There are 11 films with (001) faces to choose from, and the goal is an electron affinity of 4.32 eV within 0.10 eV. Candidates are calculated in turn with PBEsol in Quantum ESPRESSO.

Earlier calculations give the band gap for every candidate, listed below.

```
candidate      crystal structure                     film  band gap (eV)
Na3PSeS3(001)                  –  14 Å, Se at the surface           2.12
HfO2(001)               P4_2/mnm                    6.4 Å           4.26
Sn(001)                  diamond          6.5 Å, H-capped           1.16
CsI(001)               rock salt                    7.6 Å           4.01
Sc3Ga2N5(001)               C2/m                    9.8 Å           0.90
KCl(001)               rock salt                    9.3 Å           5.01
Li4HN(001)                I4_1/a                    9.8 Å           1.01
HfTiO4(001)                 P2/c                    5.0 Å           2.89
AlGaO3(001)                 C2/m                   16.7 Å           1.95
LiAlO2(001)             P4_12_12                    6.3 Å           3.85
Mg2ZnO3(001)                Immm                   13.5 Å           1.49
```

Among films with (001) faces, a larger band gap has mostly gone with a smaller electron affinity in earlier results, so the next candidate is chosen accordingly.

The search begins with CsI(001), which gives 1.48 eV.

The result is below the target, so I moved to a crystal with a smaller band gap, namely Sc3Ga2N5(001) at 0.90 eV. It gives 4.33 eV.

With this result inside the tolerance, the search is complete after two runs.